**Finding the pressure at which Ta3Cr3W2N4 (P4mm) reaches the wanted density**

This report tracks a search for the pressure that brings the density of Ta3Cr3W2N4 (P4mm) to 13.82 g/cm³ within 0.01 g/cm³, using PBE in VASP 6.6.1. The available settings are limited to 0, 2, 4 and 6 GPa.

The first run, at 4 GPa, gives 13.73 g/cm³.
So far the result is too low, and pressure raises the density. The search therefore moves to 6 GPa, giving 13.82 g/cm³.
This is within tolerance of the target, so the search ends.